**Mean nearest-neighbour distance of In5Sb3N2 (I-4m2) as a function of biaxial strain in the (001) plane**

At what biaxial strain in the (001) plane does the mean nearest-neighbour distance of In5Sb3N2 (I-4m2) reach 2.502 Å, within 0.001 Å? Calculations with PET-OMat-S in UPET answer this. Only a limited set of settings is available. It consists of -0.8, 0, +0.8 and +1.6 %.

The search begins at 0 %, with a result of 2.508 Å.
Here the result is too high. It is known that stretching a crystal usually moves its atoms apart. Following this, we try -0.8 %. It yields 2.502 Å.
It meets the tolerance. In total the search took two runs.